## Target lattice parameter b of Cu3Sn (Pmmn): scan over share of Cu replaced by Ag

We searched for the share of Cu replaced by Ag that brought the lattice parameter b of Cu3Sn (Pmmn) to 5.60 Å, within 0.01 Å, using PET-MAD-S 1.6 calculations in UPET 0.3.1. The available settings were 0, 4.17, 8.33 and 16.67 %, and no runs were made at other values.

Starting at 4.17 %, the calculation returned 5.54 Å. This came out too low, but one run alone did not show the direction, so a second run followed at 16.67 %, giving 5.78 Å. From the last two runs, a linear estimate placed the target near 7.3 %. We used the closest available setting, 8.33 %, and obtained 5.60 Å. This was close enough to the target, and we stopped the search at that point.